### Search among crystals that contain cobalt for a set elastic constant C12

Target: an elastic constant C12 of 90.37 GPa, within 6.00 GPa, for one of 12 crystals that contain cobalt. Calculations are done one at a time with PET-OMat-S in UPET. Each candidate already has a calculated volume per atom. These are:

| candidate | structure | volume per atom (Å³) |
|---|---|---|
| Al6CoCu2 | P-3m1 | 15.76 |
| AlCo3Pb2 | I4/mmm | 15.88 |
| FeCoPd2 | P4/mmm | 13.55 |
| CoWGe | P-62m | 13.52 |
| LiScCo4Se8 | F-43m | 19.79 |
| Fe2CoNi | I-4m2 | 11.29 |
| Li6CoSb2 | P-62m | 17.95 |
| CoNiCuPt | P4mm | 12.39 |
| Co3Si2SeS | R3m | 13.25 |
| MnCo3 | R-3m | 11.43 |
| Co2PdRu | P4/mmm | 13.14 |
| FeCoC4 | R-3m | 7.85 |

For crystals that contain cobalt, earlier results link a larger volume per atom with a lower elastic constant C12 in most cases. Candidates are picked with this in mind.

Starting with Li6CoSb2, the elastic constant C12 comes out at 20.76 GPa. The result lies below the target. The next candidate therefore has a smaller volume per atom: AlCo3Pb2, at 15.88 Å³, which gives 89.57 GPa. Match found. The search ends with this crystal.